Here we search for the pressure that gives ZrTaPb2O6 (P4/mmm) a volume per atom of 13.396 Å³, with a tolerance of 0.040 Å³, by running r2SCAN calculations in VASP. Runs are available at 0, 4, 8 and 12 GPa and at no other settings.

We start at 0 GPa and get 13.919 Å³. The result is too high, and pressure lowers the volume per atom. Following that, we choose 4 GPa for the next run and obtain 13.635 Å³.

A linear estimate from the last two runs points to about 7.4 GPa. The nearest setting available is 8 GPa, and there the result is 13.379 Å³. This is within the tolerance of the target, so the search ends here after three runs.